The question was which share of Nb replaced by Mo brings the density of Ta2Nb2C3 (R3m) to 11.60 g/cm³, give or take 0.03 g/cm³. I answered it with PBEsol runs in the unnamed code. Keep in mind that the settings are limited to 0, 25, 50, 75 and 100 %.

I started at 75 %. That gave 11.92 g/cm³. The value was too high. With one point I didn't know the direction, so I tried 50 %. That gave 11.72 g/cm³. A linear estimate from the last two runs puts the target near 35 %. I used 25 %, the closest setting available. The result was 11.58 g/cm³. So 25 % does it, with 11.58 g/cm³. In total I needed three runs.

Below is each run I described, in the same order.

\begin{tabular}{lr}
\hline
share replaced (\%) & density (g/cm³) \\
\hline
75 & 11.92 \\
50 & 11.72 \\
25 & 11.58 \\
\hline
\end{tabular}